# Target formation energy of ZrTi3O8 (C2/m) and the corresponding share of Ti replaced by Hf

This memo sets out a search for the share of Ti replaced by Hf giving ZrTi3O8 (C2/m) a formation energy of -3.8525 eV/atom within 0.0200 eV/atom, using optB88-vdW calculations in SIESTA 5.4.2. Runs are limited to 0, 33.3, 66.7 and 100 %, and no intermediate settings are available.

At 66.7 % the result is -3.7188 eV/atom. Too high, and the direction is not yet known, so a second point was taken at 100 %, giving -3.8457 eV/atom. The result is within tolerance of the target of -3.8525 eV/atom, and the search closes here.